I looked for the biaxial strain in the (0001) plane at which the effective hole mass of GaInS2 (P-6m2) reaches 0.38 mₑ, within 0.01 mₑ, by calculating it with PBE+rVV10L in VASP. I took the geometries from a prior relaxation with PBE+D3(BJ). Only -1, 0, +1 and +2 % can be used as settings.

At +2 %, the first calculation yields 0.27 mₑ. The value from the first run, taken at an end of the range, was too low. The settings left to try all lie on the same side of it. Of these, 0 % is next, with a result of 0.34 mₑ.

A linear estimate from the last two points gives about -1.1 %, so I chose the nearest available setting, -1 %. This yields 0.38 mₑ. This is within the tolerance of the target, so I stopped the search here.